The question addressed here was at which pressure the density of MnPt3 (Cu3Au type) would equal 18.013 g/cm³ to within 0.020 g/cm³. It was answered with PBE calculations in the unnamed code. The grid of settings comprised 0, 1.5, 3 and 6 GPa only.

The search began at 0 GPa, where the value was 17.542 g/cm³.
The result was too low. It is known that pressure raises the density. The search therefore moved to 3 GPa, and this run gave 17.781 g/cm³.
A linear estimate from the last two runs placed the target near 5.9 GPa, so the next run was made at 6 GPa, the closest available setting. It gave 18.007 g/cm³.
This was within the tolerance, and the search ended.